For SrClF (P4/nmm), the aim is a band gap of 5.818 eV within 0.010 eV, reached by varying the biaxial strain in the (001) plane. The runs use PBEsol in FLEUR. Runs can be carried out at -2.4, -1.2, 0, +1.2 and +2.4 %, and at no other setting.

The search begins at 0 %, where the result is 5.722 eV. As the value falls short of the target and the direction of change is not yet known, a further run at +2.4 % is made. It yields 5.822 eV. This value lies within the tolerance of the target, so the search stops here.